Among 15 films with (11-20) faces, we search for one with an electron affinity of 3.48 eV within 0.10 eV, calculating each candidate separately with HSEsol in VASP 6.6.1. Before these calculations, the structures were relaxed with a different method, PBEsol.

The band gap of each candidate is known from earlier calculations and is listed in the table below.

```
candidate            crystal structure                    film  band gap (eV)
Ge(11-20)                     P6_3/mmc         8.0 Å, H-capped            2.0
Mg3ZnO4(11-20)                    R-3m                   7.5 Å            2.8
KNaI2(11-20)                      R-3m                   7.1 Å            4.2
Bi4Te3(11-20)                     R-3m                   8.9 Å            0.3
AlGaInAs3(11-20)                  P3m1                  10.3 Å            1.4
Al2SbP(11-20)                     P3m1                   4.1 Å            2.3
Ga4InSbAs4(11-20)                  R3m                   4.1 Å            2.1
AlGaPN(11-20)                     P3m1                   5.2 Å            2.0
Na2HCl(11-20)                        –  7 Å, Cl at the surface            4.2
CdHgSeS(11-20)                     R3m                   6.4 Å            2.0
Ga2AsP(11-20)                      R3m                   5.9 Å            0.8
AlIn2AsP2(11-20)                  P3m1                   4.1 Å            2.5
Cd3Ge5Pb2N10(11-20)                  –  8 Å, Pb at the surface            1.4
WO3(11-20)                      P6/mmm                   8.6 Å            1.7
Al2InAsP2(11-20)                  P3m1                   6.0 Å            1.1
```

Among films with (11-20) faces, a larger band gap has mostly come with a smaller electron affinity in earlier results. The search used this to decide which candidate to try. Starting with KNaI2(11-20), the calculated electron affinity is 1.83 eV. Because this is too low, we move to a smaller band gap and calculate Mg3ZnO4(11-20), whose band gap is 2.8 eV. This gives 2.87 eV. This is too low, so a crystal with a smaller band gap is next: Al2SbP(11-20), whose band gap is 2.3 eV. It gives 3.64 eV. From a straight line through the last two results, the target should lie at a band gap of about 2.4 eV. AlIn2AsP2(11-20), at 2.5 eV, is the nearest of those left and gives 3.47 eV. This crystal is therefore the one the search was looking for.